# TiVO4 (Cmmm): finding the strain along [010] under uniaxial stress that gives the wanted density of states near the Fermi level

Runs with PBE in GPAW 26.7.0 are used to pin down the strain along [010] under uniaxial stress at which the density of states near the Fermi level of TiVO4 (Cmmm) equals 0.551 states/eV per atom, to within 0.005 states/eV per atom. We can run at -3, -2, -1 and 0 % and at no other settings.

At −1 % the calculation returns 0.513 states/eV per atom.

The value is below the target. With only one point the direction is unknown, so we try −2 %, which gives 0.549 states/eV per atom. This meets the target of 0.551 states/eV per atom to within the tolerance, and the search ends.